Goal: find the biaxial strain in the (0001) plane at which the volume per atom of Zr3CN (R3c) reaches 15.264 Å³, within 0.040 Å³. Calculated with PBE in ABINIT. Settings are limited to 0, +1.2, +2.4 and +3.6 %. Other values cannot be run.

Started at 0 %. Result: 15.032 Å³.

The result is too low. From physics, stretching a crystal usually gives it more volume. So the search goes to +1.2 %. It gives 15.281 Å³.

That is within the tolerance. We stop here.